An effective electron mass of 0.33 mₑ, within 0.03 mₑ, is to be found among 13 crystals of three elements. Calculations with PW91 in FLEUR MaX-R8.1 are carried out for one candidate at a time. The structures used here had previously been relaxed with PBE.

For each candidate, the minimum direct gap has already been calculated. The values are given below.

```
candidate         structure  minimum direct gap (eV)
SiSn3O8                 R-3                     1.06
CaPbTe2              P4/mmm                     1.09
CsPbCl3    cubic perovskite                     2.20
Li4AsH               I4_1/a                     1.43
KSbS2                  R-3m                     1.40
BaTiO3     cubic perovskite                     1.88
K2SiF6                Fm-3m                     7.28
CsPbI3     cubic perovskite                     1.49
TiSiC2                  R3m                     1.38
Sc5In2N7               R-3m                     1.52
LuNbO4                 Cmmm                     2.38
Ba2NF                 P-3m1                     1.66
CsAgF2                 R-3m                     2.04
```

The selection makes use of the observation, from earlier results for crystals of three elements, that a larger minimum direct gap is mostly accompanied by a larger effective electron mass.

The search begins with LuNbO4, and its effective electron mass is found to be 0.89 mₑ. Since the value exceeds the target, a candidate with a smaller minimum direct gap is chosen, namely CaPbTe2 (1.09 eV). The calculation yields 0.14 mₑ. A straight line through the last two results places the target at a minimum direct gap of about 1.42 eV. Of the candidates left, Li4AsH comes nearest, with 1.43 eV, and it gives 0.32 mₑ. This crystal is therefore the one that was sought, and the search ends.